The task is to find the biaxial strain in the (001) plane that brings the volume per atom of Hf3NbO8 (P-4m2) to 10.79 Å³. A deviation of up to 0.02 Å³ is accepted. We use PET-OMat-S in UPET. The calculations can be done at -2.25, -1.5, -0.75 and 0 % only.

A first run at 0 % gives 11.18 Å³. A value that is too high calls for a change of setting. Since stretching a crystal usually gives it more volume, the change went toward -1.5 %. This gave 10.92 Å³.

The last two runs define a straight line. It meets the target near -2.25 %. The nearest setting we can use is -2.25 %, which gives 10.80 Å³. This is within the tolerance, and the search ends.